At which pressure does the lattice parameter a of Sr2NbRuO6 (P4/mmm) reach 5.550 Å, within 0.002 Å? We answer this with PBEsol calculations in the unnamed plane-wave code. Our setup supports runs at 0, 1.5, 3 and 4.5 GPa only.

At 1.5 GPa, the first calculation yields 5.577 Å. The current result is too high, and pressure usually shortens the lattice parameters. The next run therefore uses 4.5 GPa and yields 5.550 Å. After two runs, the setting 4.5 GPa gives 5.550 Å and so meets the target.